My question here is which of 13 crystals of space group P2/c reaches a transverse speed of sound of 2.675 km/s, with a tolerance of 0.070 km/s. I answered it by calculating candidates one after another with PET-OMAD-S in UPET.

Earlier calculations provide the volume per atom of every candidate, and I collect them here.

```json
[
  {"candidate": "SrCaSi4", "volume per atom (Å³)": 21.009},
  {"candidate": "SiGeSn2", "volume per atom (Å³)": 27.635},
  {"candidate": "ScTaO4", "volume per atom (Å³)": 11.550},
  {"candidate": "ZnWS4", "volume per atom (Å³)": 20.841},
  {"candidate": "YTaS4", "volume per atom (Å³)": 21.053},
  {"candidate": "ZnWO4", "volume per atom (Å³)": 10.942},
  {"candidate": "MgWS4", "volume per atom (Å³)": 20.041},
  {"candidate": "NbInO4", "volume per atom (Å³)": 12.071},
  {"candidate": "MgWSe4", "volume per atom (Å³)": 23.116},
  {"candidate": "NbAlO4", "volume per atom (Å³)": 10.035},
  {"candidate": "ScNbO4", "volume per atom (Å³)": 11.512},
  {"candidate": "TaNbSb4", "volume per atom (Å³)": 22.163},
  {"candidate": "TaInO4", "volume per atom (Å³)": 12.087}
]
```

Earlier results for crystals of space group P2/c show that those with a larger volume per atom mostly have a lower transverse speed of sound. I use this to guide the choice of the next candidate.

A first calculation, for SiGeSn2, gives 1.931 km/s. This is too low, so I turned to a crystal with a smaller volume per atom: TaNbSb4, whose volume per atom is 22.163 Å³. It gives 2.686 km/s. This is the crystal I was looking for, so the search ends here, after two runs.